Matching a wanted volume per atom in Zr2HfTiO8 (C222) by changing the biaxial strain in the (001) plane

At what biaxial strain in the (001) plane does Zr2HfTiO8 (C222) reach a volume per atom of 13.64 Å³, to within 0.02 Å³? I run PET-OMat-S calculations in UPET 0.3.1 to answer that. Keep in mind that the setup allows -3, -2, -1 and 0 % and nothing else.

Starting at 0 %, I get a value of 13.76 Å³. So far the value comes out too high. I choose -2 % next because stretching a crystal usually gives it more volume, and it gives 13.53 Å³. A straight line through the last two results points to about -1.0 %. I run -1 %, the closest setting available, and it gives 13.65 Å³. That is within the tolerance, and the search stops here.